The aim is to find the strain along [0001] under uniaxial stress at which GaGe2SbTe5 (P3m1) has a density of 6.30 g/cm³, to within 0.01 g/cm³. Calculations use rev-vdW-DF2 in VASP. Runs are possible only at -1.2, 0, +1.2 and +2.4 %.

At 0 %, the first run gives 6.34 g/cm³. The value so far is too high. Since stretching a crystal usually lowers its density, the next setting is +2.4 %. It gives 6.26 g/cm³. From a straight line through the last two points, the target lies at about +1.2 %. The run at +1.2 % gives 6.30 g/cm³. That is close enough to 6.30 g/cm³. No further runs are needed.